This section looks for the biaxial strain in the (010) plane that brings the volume per atom of Ag3PO4 (C2/c) to 14.513 Å³ within 0.020 Å³. Each run is a PET-OMat-S calculation in UPET. You can pick from -2, -1, 0, +1 and +2 %, and no other settings are possible for the runs.

At -2 %, our first calculation gives 14.243 Å³. A value that is too low has to be corrected, and because stretching a crystal usually gives it more volume, the correction means going to -1 %. That run gives 14.355 Å³. Fitting a straight line to the last two points gives about +0.4 %. The closest setting we can use is 0 %, with a result of 14.465 Å³. The last step went the right way but not far enough, so we go further, to +1 %. That gives 14.573 Å³. The search ends without a match. The results for 0 % and +1 %, which sit next to each other, bracket the target of 14.513 Å³, yet both miss it by more than the tolerance. 0 % is closer, at 14.465 Å³, and a linear estimate puts the target at about +0.4 %.

For reference, here are all of the runs in the order they were carried out.

```json
[
  {"strain (%)": -2, "volume per atom (Å³)": 14.243},
  {"strain (%)": -1, "volume per atom (Å³)": 14.355},
  {"strain (%)": 0, "volume per atom (Å³)": 14.465},
  {"strain (%)": 1, "volume per atom (Å³)": 14.573}
]
```